Among 11 crystals that contain sulfur, one with a band gap of 4.7 eV, within 0.1 eV, was sought by calculating candidates in sequence with VASP 6.6.1 and M06-SX. The crystal structures were relaxed beforehand with a different method, r2SCAN. For all candidates the mean atomic mass is known beforehand, as shown here.

```json
[
  {"candidate": "Al2Au2SeS3", "structure": "C2", "mean atomic mass (u)": 77.88},
  {"candidate": "CuAg2AsS4", "structure": "Ama2", "mean atomic mass (u)": 60.31},
  {"candidate": "GaCuHg2Se3S", "structure": "Cc", "mean atomic mass (u)": 100.43},
  {"candidate": "In4SeC2S", "structure": "I-4", "mean atomic mass (u)": 74.29},
  {"candidate": "Al4SeC2S", "structure": "I-4", "mean atomic mass (u)": 30.37},
  {"candidate": "PtS", "structure": "zinc blende", "mean atomic mass (u)": 113.57},
  {"candidate": "Na2Al2SeS3", "structure": "C2", "mean atomic mass (u)": 34.39},
  {"candidate": "PtS", "structure": "wurtzite", "mean atomic mass (u)": 113.57},
  {"candidate": "GaCuHg2Se3S", "structure": "P1", "mean atomic mass (u)": 100.43},
  {"candidate": "Au2Pd10SeS", "structure": "I4/mmm", "mean atomic mass (u)": 112.08},
  {"candidate": "CuAg2AsS4", "structure": "I-4", "mean atomic mass (u)": 60.31}
]
```

Earlier results show a tendency among crystals that contain sulfur: a higher mean atomic mass mostly goes with a smaller band gap. This served as a guide for the choice.

I began with Al2Au2SeS3, which gave 2.9 eV. The value was too low. Na2Al2SeS3 has a lower mean atomic mass (34.39 u) and gave 4.7 eV. With this result inside the tolerance, this crystal is the one sought, found after two runs.